For Al5InN6 (P3m1), the aim is a minimum direct gap of 1.54 eV, within 0.01 eV. The shear strain between [1-100] and [11-20] is varied, and each setting is calculated with PBEsol in SIESTA 5.4.2. No settings other than 0, +1.8, +3.6 and +5.4 % can be run.

A first run at 0 % gives 1.59 eV.

The opening run, at an outermost setting, returned a value above the target. All remaining candidates lie on one side of it. The search continues with +1.8 %, which gives 1.54 eV. With this value the target is reached within the tolerance. The search is complete.